We want to find, among 13 crystals that contain silicon, a crystal whose minimum direct gap is 6.1 eV, allowing 0.2 eV. The minimum direct gap is calculated for one candidate after another with RPBE in SIESTA 5.4.2.

The following table shows the mean atomic mass, which is known for every candidate.

```
candidate           mean atomic mass (u)
SnSiO4 (Cmmm)                         35
SiO2 (P3_121)                         20
HfSiO4 (F-43m)                        45
Si3GeO8 (Cmmm)                        24
SiO2 (P6_222)                         20
HgSiCS (P3m1)                         68
Si3N4 (Fd-3m)                         20
Mg2TiSiO6 (R3)                        22
HfSi2SnO8 (Pmmm)                      40
Zn2SiO4 (spinel)                      32
SiCO4 (Cc)                            17
SiGe (zinc blende)                    50
Si3Ge (Imm2)                          39
```

Among crystals that contain silicon, a higher mean atomic mass has mostly gone with a smaller minimum direct gap in earlier results. We use this to decide which candidate to try.

First we calculate Si3GeO8 and obtain 3.1 eV.

Since the value is too low, we pick a candidate with a lower mean atomic mass. That is SiCO4, at 17 u, which yields 6.7 eV.

That is too high, so we turn to a crystal with a higher mean atomic mass: Mg2TiSiO6, whose mean atomic mass is 22 u. It gives 3.4 eV.

The value falls short, so we go to SiO2 (P3_121), whose mean atomic mass of 20 u is lower. We obtain 6.0 eV.

This crystal satisfies the requirement, and we can stop after four runs.